For TiWSi4 (Amm2), we vary the strain along [100] under uniaxial stress until the uniaxial stress matches 3.088 GPa within 0.300 GPa. All runs use PBEsol in VASP. The available settings are limited to -2, -1, +1 and +2 %.

At +1 %, the first calculation yields 1.645 GPa. The current value is too low. Since more stretching needs more tensile stress, the next run uses +2 % and gives 3.063 GPa. This lies within the tolerance of the target, and the search ends here.